The runs below search 14 films with (001) faces for one whose ionisation energy is 5.416 eV, allowing 0.200 eV either way. Each run covers one candidate and uses HSE06@PBE in GPAW. The calculations use structures that had first been relaxed with PBEsol. Previous calculations provide the band gap of each candidate. They are summarised in the table below.

| candidate | crystal structure | film | band gap (eV) |
|---|---|---|---|
| KNa2SbS4(001) | I-42m | 3.9 Å | 3.536 |
| MgTa2O6(001) | P4_2/mnm | 9.2 Å | 4.596 |
| KI(001) | rock salt | 7.0 Å | 4.983 |
| SnO2(001) | rutile | 6.4 Å | 2.444 |
| SrO(001) | rock salt | 10.3 Å | 3.792 |
| KClO4(001) | Pnma | 7.3 Å | 7.646 |
| ZnWO4(001) | P2/c | 7.4 Å | 3.891 |
| PtI2(001) | P2_1/c | 6.8 Å | 0.846 |
| RbAuTe(001) | Pmma | 7.2 Å | 1.813 |
| SiGe(001) | C2/m | 6.7 Å, H-capped | 2.196 |
| PbI2(001) | rutile | 4.7 Å | 3.287 |
| CaSeO4(001) | I4_1/a | 5.8 Å | 5.660 |
| Li2PtF6(001) | P4_2/mnm | 4.6 Å | 4.672 |
| NaBr(001) | rock salt | 14.8 Å | 5.367 |

Earlier results for films with (001) faces show that those with a larger band gap mostly have a higher ionisation energy. This guides the choice of candidates.

KClO4(001) is calculated first, with a result of 8.889 eV. That is above the target. The next candidate therefore has a smaller band gap: ZnWO4(001), at 3.891 eV, which gives 8.872 eV. Too high, so the next choice is RbAuTe(001), whose band gap is smaller (1.813 eV). The result is 4.064 eV. By a linear estimate from the last two results, the target corresponds to a band gap near 2.397 eV. The closest remaining candidate is SnO2(001) (2.444 eV), which yields 8.351 eV. A linear estimate from the last two results places the target near a band gap of 2.012 eV. The closest remaining candidate is SiGe(001), at 2.196 eV. It gives 5.394 eV. This crystal fits the search, and no further candidates are needed.